The question was which of 12 crystals that contain zinc had a bulk modulus of 83 GPa, within 4 GPa. The bulk modulus was calculated with PET-MAD-S 1.6 in UPET, one candidate at a time.

For each candidate, the volume per atom was available from previous calculations, as the table shows.

| candidate | structure | volume per atom (Å³) |
|---|---|---|
| ZnSiN2 | P2_1/c | 10.8 |
| LiZnSb | half-Heusler | 21.1 |
| Zn4TeS3 | P3m1 | 21.7 |
| Mg2Zn3SeS4 | R3m | 21.5 |
| Zn2SnPCl3 | P4/mmm | 21.9 |
| Zn2Cd3TeSe4 | Cm | 27.4 |
| ZnCd2Te3 | I-4m2 | 32.8 |
| ZnAl7 | R-3m | 15.7 |
| MgZn2Cd3S6 | P3m1 | 22.9 |
| Zn5Te2Se2S | R3m | 24.3 |
| ZnCu3SiSn3P8 | C2 | 20.6 |
| Zn3O4 | Fd-3m | 10.5 |

Previous results had indicated that, among crystals that contain zinc, a larger volume per atom usually meant a lower bulk modulus, and candidates were chosen with this in view. A first calculation, for MgZn2Cd3S6, gave a bulk modulus of 63 GPa. As the value was below the target, ZnCu3SiSn3P8 was calculated next, having a smaller volume per atom, 20.6 Å³. It gave 76 GPa. The result fell short of the target, and a candidate with a smaller volume per atom was chosen, ZnAl7 at 15.7 Å³. This gave 84 GPa. This result met the target of 83 GPa within the tolerance, so the crystal sought had been identified after three runs.